Target: a density of 11.263 g/cm³ for MnFeCo5Pt (Pmmm), within 0.010 g/cm³, set by strain along [001] under uniaxial stress. Runs use PBEsol in GPAW 26.7.0. The choice of setting is restricted to -3.6, -2.4, -1.2 and 0 %.

The first run, at 0 %, gives 11.008 g/cm³. Because stretching a crystal usually lowers its density, a value that is too low calls for a move to -2.4 %. That setting gives 11.171 g/cm³. By a straight line through the last two results, the target lies at about -3.8 %. Run at the nearest setting, -3.6 %: 11.259 g/cm³. The target of 11.263 g/cm³ is met at -3.6 % with 11.259 g/cm³, after three runs.

All runs described above, in order of execution:

| strain (%) | density (g/cm³) |
|---|---|
| 0 | 11.008 |
| -2.4 | 11.171 |
| -3.6 | 11.259 |